Search for the biaxial strain in the (010) plane that brings the density of CoNiSiGe (Pmm2) to 7.745 g/cm³, within 0.010 g/cm³. The values are calculated with PBEsol in Quantum ESPRESSO. Runs can be made only at -2.4, -1.2, 0, +1.2 and +2.4 %. Settings in between cannot be run.

The search begins at −2.4 %, with a result of 7.831 g/cm³. Because stretching a crystal usually lowers its density and the current value is too high, the next setting to try is 0 %. This yields 7.674 g/cm³.

From the last two runs, a straight line puts the target at about −1.1 %. At −1.2 % the value is 7.747 g/cm³. This lies within the tolerance. The search ends.